# Volume per atom of CsPbBr3 (cubic perovskite) as a function of biaxial strain in the (111) plane

The aim is to set the biaxial strain in the (111) plane so that CsPbBr3 (cubic perovskite) reaches a volume per atom of 42.612 Å³, to within 0.060 Å³. Calculations with AM05 in Quantum ESPRESSO are used for this. Calculations can be run at -2, -1, 0, +1 and +2 %, and at no other setting.

To begin, we take 0 %. This yields 41.994 Å³. The current value is too low. It is known that stretching a crystal usually gives it more volume. This points towards +1 %, which gives 42.285 Å³. A linear estimate from the last two points puts the target near +2.1 %. We run at +2 %, the closest setting on offer, and get 42.586 Å³. This is within the tolerance, so the search ends.